For Si3N4 (P6_3/m), the share of Si replaced by Ge is varied until the mean nearest-neighbour distance is 1.7445 Å within 0.0050 Å. Each run is a SevenNet-l3i5 calculation in SevenNet 0.13.0. We can run at 0, 33.3, 50, 83.3 and 100 %, nothing in between.

First run at 83.3 % gives 1.8204 Å. The value is above the target. A single run says nothing about direction, so 33.3 % is tried as well and gives 1.7582 Å. The step helped but fell short. Continuing to 0 % gives 1.7443 Å. The search ends with this run, as the result lies within the tolerance. An interpolation between runs puts exactly 1.7445 Å at about 0.5 %.